The problem is to find which of 9 point defects in crystals that contain tellurium has a defect formation energy of 0.4 eV, within 0.1 eV. The defect formation energy is calculated with WC in SIESTA 5.4.2, for one candidate at a time. The maximum shift of a host atom of each candidate is known from earlier calculations and is listed in the following table.

```
candidate   crystal structure                                                                              defect  max. shift of a host atom (Å)
Cd6Te3Se2S               P3m1                                   Se-on-Te antisite (site 3 of 3), cell of 36 atoms                            0.1
BiSb3Te3S3                  –                             S-on-Te antisite (site 1 of 3), sheet, cell of 20 atoms                            0.1
Sn3TeSeS                 P3m1                                                   Se interstitial, cell of 25 atoms                            1.0
KNaTe                    Pnma                                                    K interstitial, cell of 25 atoms                            0.8
CdCu2SnTe4              I-42m                                                        Cd vacancy, cell of 31 atoms                            0.3
Zn5TeC2                 P-62m  Zn vacancy (site 2 of 2), −2% biaxial strain in the (0001) plane, cell of 23 atoms                            0.4
MgCdTe2                  P3m1                                                 Cd-on-Mg antisite, cell of 36 atoms                            0.0
TlBiTeSe                  R3m                                                 Te-on-Se antisite, cell of 28 atoms                            0.2
CdTe              zinc blende                                                        Te vacancy, cell of 31 atoms                            0.7
```

For point defects in crystals that contain tellurium, earlier results indicate that the defect formation energy is mostly higher where the maximum shift of a host atom is larger. The choice of candidate is guided accordingly. The search starts at the S-on-Te antisite in BiSb3Te3S3, whose calculated defect formation energy is -0.2 eV. Since the value is too low, the next candidate should have a larger maximum shift of a host atom. We choose the Te-on-Se antisite in TlBiTeSe (0.2 Å), which gives 0.4 eV. This meets the requirement, and the search is complete after two runs.